Target: a lattice thermal conductivity at 300 K of 1988.2 W/(m K) for C (diamond), give or take 20.0 W/(m K). The setting to find is the pressure. Calculations are done with PET-OMAD-S in UPET 0.3.1. The available settings are 0, 5, 10, 15 and 20 GPa. There are no runs at any other setting.

We start at 5 GPa. That gives 2092.1 W/(m K). Too high, and one run alone gives no direction. At 10 GPa the result is 2193.8 W/(m K). A linear estimate from the last two runs gives about -0.1 GPa. The closest available setting is 0 GPa, and it gives 1988.3 W/(m K). That is within the tolerance, so the search stops here.